Task: find the biaxial strain in the (001) plane that brings the density of KTaO3 (cubic perovskite) to 7.18 g/cm³. The result may deviate by 0.02 g/cm³. We compute with SCAN in GPAW. We can run the calculation at -3.6, -2.4, -1.2 and 0 %, and at no other setting.

First run: at 0 %, the value is 7.04 g/cm³. The value so far is too low. We know that stretching a crystal usually lowers its density. The next setting is therefore -2.4 %. It gives 7.33 g/cm³. Draw a straight line through the last two points. It meets the target near -1.2 %. At -1.2 %, the closest setting, we get 7.18 g/cm³. This matches the target of 7.18 g/cm³ within the tolerance. The search ends after three runs.